### Target formation energy among crystals that contain tungsten

The question is which of 12 crystals that contain tungsten reaches a formation energy of -0.98 eV/atom, within 0.06 eV/atom. I compute the candidates one by one with PBE in GPAW.

Each candidate's mean atomic mass is known beforehand and appears below.

| candidate | structure | mean atomic mass (u) |
|---|---|---|
| Ti2TaCo8W | R3m | 77.7 |
| WSeO6 | P4/mmm | 44.9 |
| RbW3 | Fm-3m | 159.2 |
| Al2NiW | Heusler | 74.1 |
| TaWSi4 | C2/m | 79.5 |
| CoNiW2 | P4/mmm | 121.3 |
| PtWGe | Amm2 | 150.5 |
| TaW2 | CdI2 type | 182.9 |
| K2WBrCl5 | I4mm | 57.7 |
| Hf2Ti2WN5 | Imm2 | 70.7 |
| RbSrLaWO6 | F-43m | 59.2 |
| TiAlCoW | Pmmm | 79.4 |

Earlier results for crystals that contain tungsten show that those with a higher mean atomic mass mostly have a higher formation energy. I used this to choose among the candidates.

I start with TiAlCoW, whose formation energy comes out at -0.14 eV/atom. That is too high, so I take a crystal with a lower mean atomic mass next: WSeO6, with 44.9 u. It gives -0.97 eV/atom. WSeO6 meets the target with -0.97 eV/atom, after two runs.